Finding the share of Ni replaced by Pd that sets the volume per atom of CoNi3Si2Ge2 (Pm)

The target is a volume per atom of 13.247 Å³ for CoNi3Si2Ge2 (Pm), with a tolerance of 0.100 Å³. The share of Ni replaced by Pd is varied, and each setting is calculated with PBE in GPAW 26.7.0. Only the values 0, 33.3, 66.7 and 100 % can be sampled in the calculations.

The search begins at 0 %, which gives 12.890 Å³. Run one used the outermost setting, and the value came out too low. The remaining settings are all on one side. The search moved to 66.7 %. This run gave 14.351 Å³. The results at 0 % and 66.7 % bracket the target. A run at 33.3 %, between them, gives 13.592 Å³. The results for 0 % and 33.3 % lie on either side of the target of 13.247 Å³. These settings are neighbours. Neither is within the tolerance, so no setting fits. The nearest result is 13.592 Å³, from 33.3 %. Between the two, a straight line reaches the target at about 17 %.